For Mg2Zn3O5 (Imm2), the density is to reach 4.524 g/cm³, within 0.005 g/cm³. The biaxial strain in the (010) plane needed for this is found with MACE-MPA-0+D3(BJ) calculations in MACE. Values can be obtained at -1, -0.5, 0, +0.5 and +1 %, but not in between.

A first run is made at 0 %. The result is 4.475 g/cm³. So far the value is too low. It is known that stretching a crystal usually lowers its density. The search therefore moves to −0.5 %, which gives 4.500 g/cm³. A linear estimate from the last two runs puts the target near −0.98 %. The closest available setting is −1 %, which gives 4.524 g/cm³. The result is close enough to the target. The search took three runs.